This search looks among 13 crystals of two elements for one whose minimum optical phonon frequency is 16.89 cm⁻¹ within 4.00 cm⁻¹, calculating candidates one by one with MACE-MPA-0 in MACE.

The table below gives the bulk modulus of each candidate, taken from earlier calculations.

```
candidate           bulk modulus (GPa)
TaCo3 (Cu3Au type)                 241
Fe3As (Cu3Au type)                 125
CoCu (P4/nmm)                      142
Fe3Cu5 (Pmm2)                      135
Ni3Ag2 (R-3m)                      135
Cd3As2 (Ia-3)                       44
Co3Pd (R-3m)                       188
Nb5C6 (P6_3/mcm)                   259
In2Ni (I4/mcm)                      72
FeCo4 (I4/mmm)                     161
Fe7Ni2 (P-31m)                     131
NiRu (P4/mmm)                      254
Ni3Au (Imm2)                       168
```

For crystals of two elements, earlier results indicate that the minimum optical phonon frequency is mostly higher where the bulk modulus is higher, and the search made use of this.

We begin with TaCo3, which gives 140.71 cm⁻¹.

The result is above the target, so In2Ni, with a lower bulk modulus of 72 GPa, is calculated next and gives 82.09 cm⁻¹.

With the result too high, the search moves to Cd3As2, whose bulk modulus of 44 GPa is lower, and obtains 19.40 cm⁻¹.

This is the crystal that was sought, and the search ends here.